# The shear strain between [0001] and [11-20] that gives LiTaO3 (R3c) a chosen effective electron mass

At which shear strain between [0001] and [11-20] does the effective electron mass of LiTaO3 (R3c) reach 0.92 mₑ? A deviation of 0.01 mₑ is allowed. The runs use HSE06 in VASP. The settings at which a calculation may be performed are restricted to 0, +1.12, +2.25 and +3.38 %.

The first result is 0.95 mₑ. It comes from the run at 0 %.

The first value was too high. It came from a setting at the end of the range. Every other setting lies on the same side. We try +2.25 % and get 0.87 mₑ.

A linear estimate from the last two runs points to about +0.8 %. The run at +1.12 % is the nearest possible. Its value is 0.92 mₑ.

This result is within the tolerance. In total the search used three runs.